Searching point defects in crystals that contain nitrogen for a chosen change in volume per atom

In this example we search 12 point defects in crystals that contain nitrogen for one with a change in volume per atom of −3.4 %, within 0.4 %. Each candidate's change in volume per atom is calculated in turn with LDA in SIESTA 5.4.2.

Before we begin, it helps to look at the distance to the site's neighbours of each candidate, known from earlier calculations.

```
candidate,crystal structure,defect,mean distance to neighbours (Å)
YSc2In2N5,R-3m,6.67% C,2.3424
SiGeN2O,P2_1,25% B,1.5421
InN,zinc blende,"Ti-doped, cell of 32 atoms",1.9364
VMo3N4,P-3m1,"6.25% F, −1% biaxial strain in the (0001) plane",2.2933
HfTi5N6,P2/m,10% W,2.1252
ZrTi3Nb2N6,P4/mmm,16.7% C,2.1367
Sc5InN6,P-3m1,16.7% Si,2.7887
Y2Sc3N5,Immm,20% C,2.3387
Zr2AlN,P6_3/mmc,25% O,2.2751
Zr2N,rutile,12.5% O,2.2547
Hf2Ti3N5,Immm,10% Se,2.4455
ZnSiN2,R3m,25% B,1.4563
```

For point defects in crystals that contain nitrogen, earlier results suggest that the change in volume per atom is mostly larger where the distance to the site's neighbours is larger. This is our guide in choosing the next candidate. The search starts with YSc2In2N5 with 6.67% C, for which we obtain 0.7 %. Too high. Following the rule of thumb, we move to a smaller distance to the site's neighbours and try Ti-doped InN (1.9364 Å), which gives −1.1 %. The result is above the target, so the next candidate should have a smaller distance to the site's neighbours. We choose SiGeN2O with 25% B, with 1.5421 Å, and get −3.4 %. This is within the tolerance, so this crystal is the one we were looking for.